## Screening crystals that contain tantalum by maximum zone-centre phonon frequency without LO shift

We set out to find which of 10 crystals that contain tantalum has a maximum zone-centre phonon frequency without LO shift of 357.62 cm⁻¹, within 6.00 cm⁻¹, calculating the maximum zone-centre phonon frequency without LO shift with PBE+D3(BJ) in the unnamed plane-wave code for one candidate at a time.

Earlier calculations have already given the volume per atom for every candidate, and these values are collected in the following table.

```
candidate,volume per atom (Å³)
TaS2 (CdI2 type),18.550
Ta3SeI7 (P6_3mc),30.023
TaSnSe4 (P2/m),24.205
TaBiC2 (P6_3mc),18.604
TaSeS (P-6m2),20.136
TaMoSe4 (P-6m2),20.323
TaSeS (P3m1),19.723
TaSnS4 (P2/m),21.366
TaPBr8 (P2/m),28.890
TaNbW2Se4S4 (P-6m2),19.254
```

For crystals that contain tantalum, previous results indicate that the maximum zone-centre phonon frequency without LO shift tends to be lower where the volume per atom is larger, and the choice of the next candidate followed this trend.

The search opened with TaMoSe4, which gave 335.35 cm⁻¹. With the value below the target, we moved to TaSeS (P3m1), whose volume per atom of 19.723 Å³ is smaller, and found 357.34 cm⁻¹. With this result the sought crystal had been found, and no further candidates were examined.